Among 10 crystals of space group C2/c that contain oxygen, the task is to identify a crystal whose density equals 2.356 g/cm³ within 0.200 g/cm³. Each candidate in turn is calculated with SevenNet-l3i5 in SevenNet. The mean atomic mass of every candidate is already known and is listed in the following table.

| candidate | mean atomic mass (u) |
|---|---|
| Al2SiO5 | 20.26 |
| MgH2SO5 | 15.38 |
| ZnGeO3 | 37.20 |
| LiSbO2 | 40.17 |
| LuScSi2O7 | 35.28 |
| MgZnSi2O6 | 24.18 |
| Cu2PbO2 | 73.26 |
| CaMgSi2O6 | 21.65 |
| Hf2N2O | 80.20 |
| Ta2O5 | 63.13 |

Earlier results suggest a useful rule for crystals of space group C2/c that contain oxygen: where the mean atomic mass is higher, the density is mostly higher as well. The search followed this rule in choosing candidates. For Hf2N2O, the first candidate, the density is 10.549 g/cm³. With the result too high, MgH2SO5 is chosen next for its lower mean atomic mass of 15.38 u. It gives 2.483 g/cm³. This crystal therefore meets the target of 2.356 g/cm³, and no further candidates need to be examined.